The question is at which biaxial strain in the (110) plane the Fermi velocity of AlNi (CsCl type) reaches 6.95 ×10⁵ m/s. A tolerance of 0.01 ×10⁵ m/s is allowed. Calculations with PBE in SIESTA 5.4.2 answer it. We can run the calculation at -3, -2, -1 and 0 %, and at no other setting.

A run at 0 % comes first. It returns 6.85 ×10⁵ m/s. An extreme setting was tried first. The value there is too low. Only one direction is left open. Setting -1 % is run next. It yields 6.90 ×10⁵ m/s.

A linear estimate puts the target at about -2.0 %. The closest setting we can use is -2 %. This yields 6.96 ×10⁵ m/s. This matches the target of 6.95 ×10⁵ m/s within the tolerance. The search ends after three runs.

The next table gives each run from this solution in sequence.

<table>
<tr><th>strain (%)</th><th>mean Fermi velocity (×10⁵ m/s)</th></tr>
<tr><td>0</td><td>6.85</td></tr>
<tr><td>-1</td><td>6.90</td></tr>
<tr><td>-2</td><td>6.96</td></tr>
</table>